Volume per atom of TiSiGe (P2/c) as a function of biaxial strain in the (010) plane

PET-OMAD-S calculations with UPET locate the biaxial strain in the (010) plane giving TiSiGe (P2/c) a volume per atom of 14.3 Å³ (tolerance 0.1 Å³). The accessible settings are restricted to -4.5, -3, -1.5 and 0 %.

At 0 %, the result is 14.6 Å³. The current value is too high, and stretching a crystal usually gives it more volume. The search therefore moves to -3 %, with 13.9 Å³. Linear estimation puts the target at about -1.3 %. The nearest setting available is -1.5 %, giving 14.3 Å³. This is within tolerance, and the search ends.

The table below lists every run in chronological order.

| strain (%) | volume per atom (Å³) |
|---|---|
| 0 | 14.6 |
| -3 | 13.9 |
| -1.5 | 14.3 |